For AlGa5Sb6 (P3m1) we seek the pressure that brings its lattice parameter a to 4.3914 Å, allowing a tolerance of 0.0070 Å. The calculations are run with MACE-MPA-0 in MACE. It should be borne in mind that the computations are limited to 0, 1.5, 3, 4.5 and 6 GPa.

A first calculation at 1.5 GPa yields 4.3467 Å.

Our value is too low at this stage. Since pressure usually shortens the lattice parameters, the next setting to try is 0 GPa, and it gives 4.3876 Å.

This meets the target of 4.3914 Å within the tolerance, and the search ends after two runs.